This section seeks the biaxial strain in the (110) plane at which Ir (fcc) attains a strain normal to the plane of 2.17 %, to within 0.20 %, using MEAM as implemented in LAMMPS 22 Jul 2025. Calculations are available only at -3, -1.5, +1.5 and +3 %, so the answer can be given only in terms of these settings.

The first setting tried is +1.5 %, which gives -0.81 %. The present value is too low. Given that a crystal that is stretched in a plane usually gets thinner across it, the appropriate step is towards -3 %, and the run at that setting returned 2.28 %.

This falls within the tolerance around the target of 2.17 %, so the search closes after two runs. Between the runs already made, the value of exactly 2.17 % would be reached at roughly -2.84 %, according to an interpolation.